### How to find the biaxial strain in the (11-20) plane that gives Zn2CdS3 (P3m1) a wanted band gap

Using GLLB-SC in GPAW 26.7.0, we calculate the band gap of Zn2CdS3 (P3m1) at several settings of the biaxial strain in the (11-20) plane, looking for the one that gives 2.84 eV within 0.02 eV. The structures used here were relaxed beforehand with PBEsol, another method. Runs are available at 0, +0.8, +1.6 and +2.4 % and at no other settings.

Starting at +2.4 %, the calculation returns 2.52 eV. The value from the first run, made at the end of the range, is too low. The remaining settings all lie on one side, so +0.8 % comes next. It yields 2.75 eV. A straight line through the last two runs reaches the target at about +0.17 %. The nearest available setting is 0 %, which gives 2.85 eV. This is within the tolerance of the target, so the search ends here after three runs.

It helps to collect all the runs in one place, so the table below gives them in the order they were made.

```
strain (%)  band gap (eV)
2.4                  2.52
0.8                  2.75
0                    2.85
```